Among 8 crystals that contain lead, I looked for one with a mean nearest-neighbour distance of 2.24 Å within 0.04 Å, calculating the mean nearest-neighbour distance with PBE+D3(BJ) in the unnamed plane-wave code for one candidate at a time.

The candidates and their known mean atomic masses are shown in the table below.

| candidate | structure | mean atomic mass (u) |
|---|---|---|
| SrPbAsI | Pmm2 | 124 |
| PbI2 | CdI2 type | 154 |
| ZrPbN2 | P3m1 | 82 |
| Cu2SiPbO4 | Pmmm | 53 |
| SnPbO2 | P2_1/m | 89 |
| Sn3PbO4 | Pmm2 | 78 |
| TiPbN2 | P3m1 | 71 |
| CdPbI4 | R-3m | 138 |

For crystals that contain lead, previous results indicate that the mean nearest-neighbour distance is mostly larger when the mean atomic mass is higher. This guided my selection.

The first candidate was SrPbAsI, for which I obtained a mean nearest-neighbour distance of 2.94 Å.

The value exceeds the target. I therefore chose a candidate with a lower mean atomic mass, namely Sn3PbO4 (78 u), and obtained 2.23 Å.

This matches the target of 2.24 Å within the tolerance, so the search ended here after two runs.